The aim is to find the biaxial strain in the (0001) plane that gives Zn2SiSnO6 (R3) a volume per atom of 10.283 Å³, to within 0.030 Å³. We run calculations with PET-MAD-S 1.6 in UPET to find it. Only the following settings are possible for the runs: -1.2, 0, +1.2 and +2.4 %.

The first run is at 0 %. It gives 10.133 Å³.

It is known that stretching a crystal usually gives it more volume. The current value is too low, so the next setting was +1.2 %. This run gave 10.300 Å³.

This is within the tolerance, and the search is finished.